**Finding a crystal with a wanted ionisation energy among films with (010) faces that contain sulfur**

Among 12 films with (010) faces that contain sulfur, one with an ionisation energy of 5.077 eV, within 0.060 eV, is sought. Candidates are calculated one at a time with PBE in Quantum ESPRESSO 7.5.

The following values of band gap for the candidates come from earlier calculations.

```
candidate,crystal structure,film,band gap (eV)
BiSbTe2S(010),C2/m,4.2 Å,1.38
SnPb2SeS2(010),Cm,8.5 Å,1.11
Mg2TeS(010),Cm,10.8 Å,2.29
Sn2Pb3S5(010),C2/m,8.4 Å,1.15
Zn2Cd3Se3S2(010),Cm,6.2 Å,1.69
Zn4SeS3(010),Cm,5.9 Å,2.28
Sb2Te2S(010),C2/m,8.3 Å,1.04
Zn2CdSe2S(010),Cm,4.1 Å,2.27
La4S5O(010),Cm,6.4 Å,2.11
PbSO3(010),P2_1/m,5.4 Å,3.33
Zn4CdTeS4(010),R3m,8.0 Å,1.67
K2TaAgS4(010),Fddd,10.1 Å,1.69
```

Among films with (010) faces that contain sulfur, a larger band gap mostly goes with a higher ionisation energy, according to earlier results. The choice of candidate follows this. First up is PbSO3(010), with a result of 6.269 eV. Too high, so the search moves to a smaller band gap. Zn2CdSe2S(010), at 2.27 eV, gives 5.886 eV. The result is too high. Next is BiSbTe2S(010), whose band gap is smaller at 1.38 eV, and it gives 5.063 eV. This crystal meets the target within the tolerance, which ends the search.